Which share of Al replaced by Ge brings the lattice parameter a of AlAgS2 (P3m1) to 3.550 Å, within 0.002 Å? Calculations with r2SCAN, carried out in the unnamed plane-wave code, settle this. The available runs are limited to 0, 5.56, 11.11 and 25 %.

The search starts at 11.11 %, where the value is 3.534 Å. With the value below the target, a probe at 5.56 % follows. It returns 3.527 Å. By a linear estimate, the target lies at about 23.8 %. The closest setting we can use is 25 %, which gives 3.551 Å. This value is close enough to the target of 3.550 Å. No further run is needed.